This search covers 10 crystals of three elements. The target is a minimum direct gap of 0.440 eV, within 0.100 eV, calculated with optB88-vdW in VASP for one candidate at a time.

Values of mean nearest-neighbour distance from prior calculations are available for all candidates:

| candidate | mean nearest-neighbour distance (Å) |
|---|---|
| MgSb2O6 (C2/m) | 1.957 |
| CaBe2P2 (P-3m1) | 2.366 |
| HfTiS4 (P-3m1) | 2.495 |
| YAlO3 (P6_3/mmc) | 1.941 |
| SnPbO3 (cubic perovskite) | 2.222 |
| MgGeO3 (Cmcm) | 1.959 |
| HfAlAu (half-Heusler) | 2.715 |
| B2SbAs (R3m) | 2.138 |
| Y2AlN3 (P6_3mc) | 2.076 |
| LuYF6 (P2/m) | 2.212 |

The choice is guided by earlier results for crystals of three elements: in these, a larger mean nearest-neighbour distance mostly accompanies a smaller minimum direct gap.

The calculation for Y2AlN3, the first candidate, gives a minimum direct gap of 2.354 eV.

The value lies above the target. The next candidate has a larger mean nearest-neighbour distance: CaBe2P2, at 2.366 Å, which gives 1.522 eV.

This is too high, so a crystal with a larger mean nearest-neighbour distance is taken next: HfTiS4, whose mean nearest-neighbour distance is 2.495 Å. It gives 0.447 eV.

This lies within the tolerance of the target, and the crystal is the one looked for. The search ends after three runs.